The aim is to find the biaxial strain in the (111) plane for which ScSe (rock salt) has a mean nearest-neighbour distance of 2.704 Å, with a tolerance of 0.001 Å. Each run is a calculation with WC in SIESTA. Calculations are available only at the following settings: -4.5, -3, -1.5 and 0 %.

Starting at -4.5 %, we obtain 2.688 Å. The value so far is too low. Since stretching a crystal usually moves its atoms apart, the next run moves to -3 %, which gives 2.695 Å. From a linear estimate based on the last two runs, the target should lie at about -1.1 %. Running at -1.5 %, the closest available setting, gives 2.704 Å. With this result the target of 2.704 Å is met, and the search ends.